# Finding the biaxial strain in the (0001) plane that gives Al3AsP2 (P3m1) a chosen density

At what biaxial strain in the (0001) plane does the density of Al3AsP2 (P3m1) come to 2.84 g/cm³, within 0.01 g/cm³? I answered this with GFN1-xTB calculations in tblite. The calculations were limited to the settings -2.4, -1.6, -0.8 and 0 %. Any answer therefore refers to one of these values rather than to a point in between.

A first run was made at −2.4 %, and the result is 2.91 g/cm³.

It is known that stretching a crystal usually lowers its density. As the result up to this point was too high, this pointed towards −1.6 %, which gave 2.87 g/cm³.

A straight line through the last two runs reaches the target at about −1.00 %. The nearest available setting is −0.8 %, which gives 2.84 g/cm³.

This is close enough to 2.84 g/cm³ to meet the tolerance, and so the search ended.

The following table brings together all of the runs, listed in the order they were completed.

```
strain (%)	density (g/cm³)
-2.4	2.91
-1.6	2.87
-0.8	2.84
```